Finding the biaxial strain in the (0001) plane that gives MgZnTe2 (P3m1) a chosen minimum direct gap

At which biaxial strain in the (0001) plane does the minimum direct gap of MgZnTe2 (P3m1) reach 1.915 eV, within 0.009 eV? This section answers the question with HSE03 calculations in VASP. The crystal structures were relaxed beforehand with PBEsol, a different method from the one used for these calculations. The runs can only be made at the following settings: -1.6, -0.8, 0, +0.8 and +1.6 %.

A first calculation at -1.6 % yields 2.110 eV.

The first run used a setting at one end of the range, and its value came out too high. Only settings on one side remain, so the next run uses -0.8 %. It gives 2.081 eV.

The last step went the right way but not far enough. The next run goes further, to 0 %, and gives 2.042 eV.

That step was in the right direction, but short of the target. A run further on, at +0.8 %, gives 1.996 eV.

If we draw a straight line through the last two results, it meets the target at roughly +2.21 %. We use the closest setting, +1.6 %, and obtain 1.921 eV.

With this result close enough to 1.915 eV, the search ends after five runs.